Controlling the band gap of WTe2 (single layer) with the biaxial strain in its plane

To find the biaxial strain in its plane at which WTe2 (single layer) has a band gap of 1.04 eV (within 0.02 eV), I ran PBE calculations in CP2K. We can run the calculations at -0.8, 0, +0.8 and +1.6 % and at no other setting.

The first run, at 0 %, gives 1.01 eV. The result lies below the target, so a second point is needed to find the direction. At +0.8 % the value is 0.94 eV. Since the result moved the wrong way, the search turns around to -0.8 %. The value there is 1.09 eV. The target of 1.04 eV lies between the results for the neighbouring settings -0.8 % and 0 %, but neither is within the tolerance. The closer one is 0 %, at 1.01 eV. A straight line between the two results reaches the target at about -0.30 %.